## Screening crystals of three elements by band gap

Among 12 crystals of three elements, one with a band gap of 0.65 eV, within 0.10 eV, was sought. Candidates were calculated one after another with PBEsol in Quantum ESPRESSO.

Values of formation energy for all candidates were available from earlier calculations and are tabulated below.

```
candidate  structure  formation energy (eV/atom)
Mg4TeSe3        P3m1                      -1.102
Rb4I3Br        Pm-3m                      -1.693
Si2GeC         P-4m2                       0.278
In3AgO2         R-3m                      -0.301
TaBiO4      I4_1/amd                      -2.134
Cd8SeS7         P3m1                      -0.617
CsAgCl2         Cmcm                      -1.260
Nb5VN6           P-6                      -1.309
Sr3Al2O6      I4/mmm                      -3.002
AlCuO2           R3m                      -1.665
CoNi3B2         Fmm2                      -0.310
LaNbO4          C2/c                      -3.233
```

For crystals of three elements, earlier results indicated that the band gap was mostly smaller when the formation energy was higher. Candidates were picked on that basis. The search began with TaBiO4, which gave 2.81 eV. Above target, so the search moved to a higher formation energy: Cd8SeS7 (-0.617 eV/atom) gave 0.66 eV. It matched 0.65 eV within the tolerance, which identified it as the crystal looked for. The search took two runs.